Here the goal is a lattice parameter c of 12.8603 Å for Ca3TiAs2C (P-6m2), within 0.0080 Å, and the setting to vary is pressure. All runs use PBE in the unnamed plane-wave code. Keep in mind that calculations could only be done for 0, 1, 2 and 4 GPa.

The first run, at 0 GPa, gives 12.9450 Å.

Here the physics helps: pressure usually shortens the lattice parameters. With the current value too high, the search moves to 2 GPa, giving 12.8599 Å.

Close enough: the result is within tolerance, and two runs were needed in total.